Task: find the share of Bi replaced by Sb at which the volume per atom of BiBrO (P4/nmm) reaches 19.55 Å³, within 0.05 Å³. Each run calculates the volume per atom with LDA in SIESTA. Runs are possible only at 0, 25, 50, 75 and 100 %.

Starting at 50 %, the result is 19.34 Å³. This is too low, and one run does not show which way to go, so a second run is made at 0 %. It gives 19.81 Å³.

A straight line through the last two runs reaches the target at about 28 %. The nearest available setting, 25 %, gives 19.56 Å³. The result lies within the tolerance of the target, and the search stops after three runs.